The aim was a strain normal to the plane of 0.48 % for Cr6CdGe (Pm-3), within 0.10 %, by adjusting the biaxial strain in the (001) plane. All runs were PBEsol calculations in VASP 6.6.1. We can run at -1.6, -0.8, +0.8 and +1.6 %, but not at anything in between or beyond those.

To begin with I did a run at +1.6 % and got -1.02 %. So far the value had come out too low. As a crystal that is stretched in a plane usually gets thinner across it, the sensible next step was +0.8 %, and that run gave -0.52 %. A linear estimate from the last two points puts the target at roughly -0.80 %, so the next run was at -0.8 %, the closest available setting, giving 0.53 %. That falls within the tolerance, so no further runs were needed.